Which of 13 crystals that contain phosphorus has a volume per atom of 11.888 Å³, within 0.600 Å³? We calculate the volume per atom for one candidate at a time with PET-OMat-S in UPET.

Candidates and their known mean atomic mass:

| candidate | structure | mean atomic mass (u) |
|---|---|---|
| Mn2P2O7 | C2/m | 25.80 |
| Al4As2PN | Cm | 37.84 |
| AlGa2TlP4 | Pm | 61.84 |
| In6Sb5P | P-4m2 | 110.72 |
| Cd2Sn2AsP3 | C2 | 78.76 |
| Co6AsP | C2 | 57.44 |
| Si3P4 | I-43d | 29.74 |
| Nb2PC | P6_3/mmc | 57.20 |
| Ga2In2AsP3 | Pm | 67.12 |
| Al3Ga2In3P3N5 | Cm | 45.49 |
| Ga3In3SbAs2P3 | Pm | 76.51 |
| Ga5InAs3P3 | P31m | 65.09 |
| Al3SbAsP | P3m1 | 51.43 |

In earlier results for crystals that contain phosphorus, the mean atomic mass and the volume per atom mostly rise together. A higher mean atomic mass points to a larger volume per atom. This guides the search.

First candidate: Al3Ga2In3P3N5. Result: 16.147 Å³. Above the target, so we move to a lower mean atomic mass. Si3P4 has 29.74 u and gives 18.781 Å³. Si3P4 goes the wrong way. The mean atomic mass alone does not decide the result. We continue. To bring the value down toward the target, Mn2P2O7 was taken next for its lower mean atomic mass of 25.80 u. The result was 11.922 Å³. The search is complete. This is the crystal it was looking for.